# Finding the pressure that gives NbAu2 (P6/mmm) a chosen mean nearest-neighbour distance

The task is to find the pressure at which the mean nearest-neighbour distance of NbAu2 (P6/mmm) reaches 2.6695 Å, within 0.0020 Å. We answer this with PET-OMAD-S calculations in UPET 0.3.1. Only the settings 0, 4, 8 and 12 GPa can be used for runs.

At 8 GPa, the first calculation gives 2.6527 Å.

So far the result is too low, and pressure usually brings the atoms closer together. The search therefore moves to 4 GPa, on the side that corrects this, and obtains 2.6688 Å. That is close enough to 2.6695 Å to fall within the tolerance, and the search stops after two runs.